Among 13 crystals that contain tin, we look for one with a band gap of 1.45 eV, to within 0.04 eV. Candidates are calculated one after another with PBE in PySCF. The crystal structures had been relaxed with PBE+D3(BJ) before these calculations.

Each candidate comes with its mean atomic mass, which is already known:

| candidate | structure | mean atomic mass (u) |
|---|---|---|
| HfGeSn3Se5S5 | P3m1 | 77 |
| SnSeS | P3m1 | 77 |
| GeSn3SeS7 | P3m1 | 61 |
| MoSnTeO8 | P3m1 | 43 |
| SnS2 | P6_3mc | 61 |
| SnSeS | P6_3mc | 77 |
| ZrHfSn3Se5S5 | P3m1 | 79 |
| HfSn3SeS7 | P3m1 | 70 |
| PtSnTe4 | P2/m | 137 |
| PtSnS4 | P2/m | 74 |
| WMo2SnSe8 | P-6m2 | 94 |
| VSnSe4 | P3m1 | 81 |
| Sn4Se7S | Pm | 88 |

For crystals that contain tin, earlier results link mean atomic mass and band gap: where the mean atomic mass is higher, the band gap is mostly smaller. This trend guides the choice. The calculation for HfSn3SeS7, the first candidate, gives 0.40 eV. Below the target: the next choice is MoSnTeO8, with a lower mean atomic mass of 43 u, giving 1.46 eV. Its value matches the target of 1.45 eV within the tolerance, so this is the crystal we were looking for.